# Finding the biaxial strain in the (010) plane at which TiTaWMo (Cmm2) reaches a set Fermi velocity

Question: which biaxial strain in the (010) plane gives TiTaWMo (Cmm2) a Fermi velocity of 3.876 ×10⁵ m/s, within 0.010 ×10⁵ m/s? It is answered by runs with PBE in CP2K 2026.2. Results can be obtained for -1.6, -0.8, 0, +0.8 and +1.6 %, and for no other settings.

Run one is made at 0 % and gives 3.826 ×10⁵ m/s. One run cannot tell which way raises the value, so the next is at -0.8 %. It gives 3.875 ×10⁵ m/s. The search therefore ends here, after two runs, with a result close enough to 3.876 ×10⁵ m/s.